Our aim is to find the biaxial strain in the (10-10) plane at which ZnS (P6_3mc) has a band gap of 1.912 eV, within 0.010 eV. To this end we carry out a series of PBEsol calculations in GPAW. The only settings at which we can run the calculation are -1.6, -0.8, 0, +0.8 and +1.6 %.

The first run, at −0.8 %, gives 2.108 eV. This is too high, and a single run does not tell us which way to move, so we make a second run at +0.8 %. It gives 2.002 eV. A straight line through the last two runs reaches the target at about +2.16 %. The nearest available setting is +1.6 %, which gives 1.911 eV. The result therefore lies close enough to the target of 1.912 eV, and we stop after three runs.